**Determination of the pressure yielding a specified lattice parameter a for P4SeS5 (Cm)**

A lattice parameter a of 12.38 Å, within 0.04 Å, was sought for P4SeS5 (Cm) by varying the pressure. All runs were performed with PBE+D3(BJ) in the unnamed code. Results can be obtained at 0, 0.5, 1 and 2 GPa, and at no other settings.

Initially, a value of 12.68 Å was obtained at 0 GPa. The result up to this point was too high. This, together with the fact that pressure usually shortens the lattice parameters, led to 1 GPa being calculated next, and 12.46 Å was obtained. The direction proved correct but the step too small, and a further run at 2 GPa gave 12.28 Å. The search was concluded without success. Neighbouring settings 1 GPa and 2 GPa give results on either side of 12.38 Å, but outside the tolerance. A linear estimate puts the target at roughly 1.44 GPa, while the best available result is 12.46 Å, for 1 GPa.